# Tuning the band gap of BaTi2PbO6 (Amm2) by strain along [010] under uniaxial stress

At what strain along [010] under uniaxial stress does BaTi2PbO6 (Amm2) have a band gap of 2.61 eV, within 0.01 eV? Calculations with SCAN in VASP answer this. Runs exist for 0, +0.8, +1.6 and +2.4 % only.

The first run, at 0 %, gives 2.55 eV.

Too low a value at the very first setting, which lies at one end of the range, leaves settings on one side only. Of these, +0.8 % is tried next and gives 2.61 eV.

That result meets the target of 2.61 eV within the tolerance, so no further runs are needed.